We search 9 films that contain sulfur for one with a work function of 4.87 eV, allowing 0.10 eV either way. Each candidate is calculated on its own, with r2SCAN in the unnamed plane-wave code. Before we start, it helps to look at the mean nearest-neighbour distance of each candidate. These values come from earlier calculations:

```
candidate	crystal structure	film	mean nearest-neighbour distance (Å)
CeS(110)	rock salt	4.0 Å	2.7496
LuS(10-10)	NiAs type	9.4 Å	2.6798
LuYS2(001)	–	11 Å, Y at the surface	2.6849
TlNi2S2(101)	I4/mmm	10.7 Å	2.3303
KBiS2(10-10)	R-3m	10.8 Å	2.7186
Sn2SeS(11-20)	R-3m	6.3 Å	2.7700
Ti3Nb3S2O10(010)	–	10 Å, S at the surface	1.9839
Ta2CS(11-20)	R-3m	8.1 Å	2.2442
MgHgS2(110)	P4/mmm	13.6 Å	2.6368
```

Earlier results for films that contain sulfur show that those with a larger mean nearest-neighbour distance mostly have a smaller work function. We use this to guide our choice.

First we calculate Ti3Nb3S2O10(010) and get a work function of 5.19 eV.

Since the result is too high, the next candidate should have a larger mean nearest-neighbour distance. We take TlNi2S2(101) (2.3303 Å) and get 4.84 eV.

That is the crystal we wanted. The search ends here.